# Which pressure gives LiAgSb2F12 (R-3m) the wanted mean nearest-neighbour distance

Finding the pressure at which the mean nearest-neighbour distance of LiAgSb2F12 (R-3m) is 1.931 Å, within 0.003 Å, took several PBEsol calculations in VASP 6.6.1, which I describe below. The settings open to us are 0, 2.5, 5, 7.5 and 10 GPa, and no other values can be run.

To begin with I tried 0 GPa, which gave 1.947 Å. The value so far was too high, and since pressure usually brings the atoms closer together, the next setting had to lie on the side that corrects this. I chose 2.5 GPa, which gave 1.931 Å. Since this lies within the tolerance, the search was complete after two runs.